Dependence of the volume per atom of CuCl2 (C2/m) on biaxial strain in the (001) plane

To locate the biaxial strain in the (001) plane that brings the volume per atom of CuCl2 (C2/m) to 20.482 Å³ (tolerance 0.040 Å³), we carried out a series of PET-OMat-S+D3(BJ) calculations with UPET. Calculations are available only at the following settings: -3, -2, -1 and 0 %.

The first setting, 0 %, gives a value of 21.015 Å³. Because stretching a crystal usually gives it more volume, a value that is too high indicates on which side the target lies. The next run was therefore made at -2 % and yielded 20.477 Å³. The search concludes at -2 %, whose value of 20.477 Å³ meets the target. By interpolation, the setting that would give exactly 20.482 Å³ is estimated at about -1.98 %.